# A search among crystals that contain titanium for a chosen minimum direct gap

Which of 15 crystals that contain titanium has a minimum direct gap of 0.539 eV, within 0.100 eV? To find out, I calculated the minimum direct gap of the candidates one at a time with r2SCAN+rVV10 in the unnamed plane-wave code. The table below lists the mean nearest-neighbour distance of each candidate, as known from earlier calculations.

| candidate | mean nearest-neighbour distance (Å) |
|---|---|
| ZrTiSnSe6 (Cm) | 2.61 |
| TiSnPb2O6 (P4mm) | 2.05 |
| Ti3Pb2O8 (C2/m) | 2.00 |
| Li2TiWO6 (P4/m) | 1.98 |
| Sr2ZrTiO6 (Amm2) | 2.07 |
| CaTiO3 (R-3) | 1.96 |
| Sr2TiSnO6 (Fm-3m) | 2.13 |
| Mg4HfTiO8 (C2/m) | 1.98 |
| TiS3 (P2_1/m) | 2.25 |
| TiGe3O8 (Pmmm) | 1.89 |
| Ba2TiPbO6 (Amm2) | 2.13 |
| Ba2HfTiO6 (P4mm) | 2.14 |
| Y2TiSiO7 (Cm) | 1.80 |
| Zr2TiGeO8 (I-4) | 1.86 |
| ZrHfTi2O8 (Pmmm) | 2.00 |

The search was guided by a trend seen in earlier results for crystals that contain titanium, namely that a larger mean nearest-neighbour distance mostly comes with a smaller minimum direct gap. The first calculation, for Li2TiWO6, gave 2.327 eV. This value is too high. A larger mean nearest-neighbour distance was called for, so I chose TiS3, at 2.25 Å, which gave 0.508 eV. That result identifies the crystal I was looking for, and no further candidates were examined.